Calculations with vdW-DF-C09 in SIESTA 5.4.2 were used to find the biaxial strain in the (001) plane at which La2CuAuSe4 (Pma2) attains a band gap of 1.16 eV, within 0.01 eV. Relaxation of the crystal structures had been carried out with PBEsol before these calculations. Calculations can be performed only at the following settings: -3.6, -2.4, -1.2 and 0 %.

A first run was made at 0 % and gave 0.99 eV. Since the first run, at the outermost setting, gave too low a value, only one direction was left open. Accordingly, -2.4 % was examined next, and 1.12 eV was obtained. A linear estimate from the last two runs places the target near -3.1 %. The run was made at -3.6 %, the closest setting available, and gave 1.18 eV. The search ended without a suitable setting. The target of 1.16 eV lies between the results for the neighbouring settings -3.6 % and -2.4 %, but neither is within the tolerance. The closer of the two is -3.6 %, with 1.18 eV, and a straight line between the two results reaches the target at about -3.2 %.